Screening of crystals of space group Cm for a given band gap

Which of 14 crystals of space group Cm has a band gap of 2.223 eV, within 0.100 eV? Band gap is calculated for one candidate at a time with PBE in GPAW.

Mean atomic mass is already known for each candidate:

| candidate | mean atomic mass (u) |
|---|---|
| Zn2CdSe2S | 72 |
| ScInO3 | 42 |
| Ta4AsP3 | 111 |
| MgCdTeS | 74 |
| AlGaInN3 | 42 |
| SiGeSN2 | 32 |
| Al2In4As3N3 | 65 |
| Si2Ge2SnC | 55 |
| ScAlIn2N4 | 45 |
| YAl2In3N6 | 48 |
| Cd6Se5S | 92 |
| BiSb3Te4Se2 | 124 |
| Mg2Zn2HF7 | 26 |
| Ag2As2TeSe2S3 | 75 |

The choice of the next candidate follows a trend seen in earlier results for crystals of space group Cm: a higher mean atomic mass mostly comes with a smaller band gap.

Candidate 1: ScAlIn2N4, result 1.243 eV.

The value is too low. Mg2Zn2HF7, whose mean atomic mass is lower at 26 u, is calculated next and gives 4.665 eV.

Above target. A candidate with a higher mean atomic mass is taken: ScInO3, mean atomic mass = 42 u, giving 2.271 eV.

This crystal is the one that was looked for.